Exercise: at which share of Ti replaced by Ta does the density of Ti2ZnSi (Pmmm) reach 7.4 g/cm³, within 0.4 g/cm³? We answer this with calculations using MACE-MPA-0 in MACE 0.3.16. Only the following settings can be computed: 0, 25, 50, 75 and 100 %.

We start at 75 %. The result is 10.6 g/cm³.

Too high. With one point we cannot tell which way to move. So we try 100 %. The result is 12.3 g/cm³.

A straight line through the last two runs reaches the target at about 28 %. The nearest setting available is 25 %. It gives 7.1 g/cm³.

This is within the tolerance, so the search ends.